We looked for the biaxial strain in the (001) plane at which the minimum direct gap of InCu7O4 (C2/m) comes to 0.642 eV, give or take 0.006 eV. All runs were done with LDA+U in SIESTA. The structures used here come from an earlier relaxation with r2SCAN. Runs exist for -3, -2, -1 and 0 % and for no other settings.

We start at 0 %, which gives 0.766 eV.

An extreme setting was tried first. The value there is too high. Only one direction is left open. Setting -1 % is run next. It yields 0.752 eV.

Still short of the target, though moving the right way. Going on to -2 % gives 0.729 eV.

The last step went the right way but not far enough, so the next run goes further, to -3 %. It gives 0.638 eV.

That counts as a match for the target, and the search ends here after four runs.

Between the runs, an interpolated estimate for exactly 0.642 eV is about -2.96 %.